Finding the biaxial strain in the (0001) plane that gives LiRuN (P6_3mc) a wanted volume per atom

The task is to find the biaxial strain in the (0001) plane at which the volume per atom of LiRuN (P6_3mc) reaches 12.91 Å³, within 0.02 Å³. We answer it with TPSS calculations in VASP. Calculations are available only at 0, +0.8, +1.6 and +2.4 %, so the answer has to be chosen from among these settings.

The search opens with a run at 0 %, which gives 12.70 Å³. We know that stretching a crystal usually gives it more volume. With the value so far too low, this tells us to continue with +1.6 %, and that run yields 12.91 Å³. The result agrees with 12.91 Å³ to within the tolerance, and no further runs are needed.